**Screening of crystals of two elements by density**

The question is which of 13 crystals of two elements has a density of 11.2 g/cm³, within 0.3 g/cm³. Candidates were calculated one after another with MACE-MPA-0 using MACE. The following table gives the known mean atomic mass of every candidate.

| candidate | mean atomic mass (u) |
|---|---|
| Ti3Ru2 (I4/mmm) | 69 |
| K3Sb (Fm-3m) | 60 |
| V2W (cubic Laves) | 95 |
| TiV (I4_1/amd) | 49 |
| WMo (CsCl type) | 140 |
| FeCo3 (P4/mmm) | 58 |
| AlN (rock salt) | 20 |
| Pd3Sn (Fm-3m) | 109 |
| LaGa6 (P4/nbm) | 80 |
| Cu3Ag (Cu3Au type) | 75 |
| HgTe (zinc blende) | 164 |
| FeNi5 (Pmmm) | 58 |
| Al2Cu (I4_1/amd) | 39 |

For crystals of two elements, earlier results indicate that the density is mostly higher where the mean atomic mass is higher. This was taken into account when the candidates were chosen.

1. The first candidate is TiV, whose density was calculated as 5.5 g/cm³.
2. A crystal with a higher mean atomic mass was needed after this low value, and WMo, at 140 u, was calculated, giving 14.7 g/cm³.
3. Drawing a straight line through the last two results gives a mean atomic mass of about 105 u. Calculation of Pd3Sn, the nearest remaining candidate at 109 u, yielded 11.0 g/cm³.

The result matches the target of 11.2 g/cm³, and the search among the crystals was ended.